**Screening crystals of space group R3 by their minimum direct gap**

The task is to find, among 11 crystals of space group R3, one with a minimum direct gap of 4.9 eV (within 0.1 eV). Candidates are calculated one by one using PBE in VASP. For reference, the table below gives the formation energy of the candidates, taken from earlier calculations.

```
candidate   formation energy (eV/atom)
MgZnSiGeO6                      -2.131
AlBi3O6                         -1.548
BaHfAl2O6                       -2.967
Sc2AlGaSe6                      -1.124
YAl3O6                          -3.084
Hf2AgSbO6                       -2.363
NaLiTa2S6                       -0.935
KNaP2O6                         -1.895
Li2WSnS6                        -0.624
LaGaBi2O6                       -1.849
TiAg2WO6                        -1.739
```

The choice is guided by earlier results for crystals of space group R3. There, crystals with a higher formation energy mostly had a smaller minimum direct gap.

Candidate one is AlBi3O6, which gives 2.5 eV. Since the result is too low, we turn to BaHfAl2O6, which has a lower formation energy (-2.967 eV/atom). It gives 4.3 eV. The result is too low. We move to YAl3O6, whose formation energy is lower at -3.084 eV/atom, and get 4.9 eV. That matches 4.9 eV within the tolerance, so this is our crystal.